The target is a minimum direct gap of 0.4 eV, within 0.1 eV. The candidates are 11 crystals of space group Cm. Each is calculated in turn with PBEsol in VASP. The table gives the volume per atom for each candidate. These values come from earlier calculations.

```
candidate    volume per atom (Å³)
Ge2Sn2Te3Se                 27.64
AlIn2Sb3                    32.76
Zn2Pb3Se2S3                 26.26
Sc5AlN6                     12.65
NbVWO8                      13.28
GeSn3O8                     12.97
Al2Ga2As3P                  22.15
ThZrTiO6                    13.62
Mg2Zn5O7                    11.85
Al3InCd2O8                  11.42
YScB4N6                      8.11
```

For crystals of space group Cm, volumes per atom and minimum direct gaps mostly move in opposite directions in earlier results. So a larger volume per atom points to a smaller minimum direct gap. The choice follows this rule. The search begins with Al3InCd2O8. It gives 1.3 eV. The value is too high. We choose ThZrTiO6, whose volume per atom is larger, at 13.62 Å³. It returns 3.4 eV. ThZrTiO6 did not behave as expected. Its value moved away from the target. The volume per atom alone does not decide the result. We continue. Since the value is above the target, AlIn2Sb3 is chosen for its larger volume per atom of 32.76 Å³. Its result is 0.2 eV. This is too low. So a crystal with a smaller volume per atom comes next. That is Ge2Sn2Te3Se, with a volume per atom of 27.64 Å³. It gives 0.4 eV. This crystal meets the target of 0.4 eV. The search stops here.